The task is to find which of 11 crystals that contain lead has an elastic constant C12 of 120.4 GPa, within 5.0 GPa. Single-candidate runs with PET-OMat-S in UPET are used. The candidates and their volume per atom, taken from earlier calculations:

```
candidate  structure  volume per atom (Å³)
Sc3PbC         Pm-3m                19.002
ZnCo4Pb        P-6m2                13.593
ZnPb3Se3S        R3m                32.788
Si2PbN4        I-42d                12.071
CaMnPb        P4/nmm                26.227
TiPbN2          R-3m                13.283
Ca6PbBiN2      Fm-3m                23.837
Li2InPb      Heusler                21.009
Sn3PbS4        Pm-3m                25.549
ZnNi4Pb        P-6m2                13.489
LaOs3Pb2      P6/mmm                21.371
```

Earlier results for crystals that contain lead show that those with a larger volume per atom mostly have a lower elastic constant C12. This guides the choice of candidates.

The search begins with Sn3PbS4, for which the calculated elastic constant C12 is 17.3 GPa.

The value is below the target. The next candidate, TiPbN2, has a smaller volume per atom (13.283 Å³) and gives 89.0 GPa.

The result is too low. Si2PbN4, with a smaller volume per atom of 12.071 Å³, follows and gives 120.9 GPa.

This is within the tolerance of the target, so this crystal is the one sought.